Finding the thickness of a film with (100) faces that gives MgZn4O5 (C2/m) a chosen mean nearest-neighbour distance

The task is to find the thickness of a film with (100) faces at which MgZn4O5 (C2/m) has a mean nearest-neighbour distance of 2.067 Å. A result within 0.008 Å counts. We use SevenNet-0 in SevenNet. Our choice is limited to 4.3, 8.7, 13 and 17.4 Å. Any other setting is outside what we can compute.

We start at 8.7 Å. The result is 2.008 Å. Too low. We need a second point to see which way the value moves. At 17.4 Å it is 2.064 Å. The result lies within the tolerance. The search is over after two runs.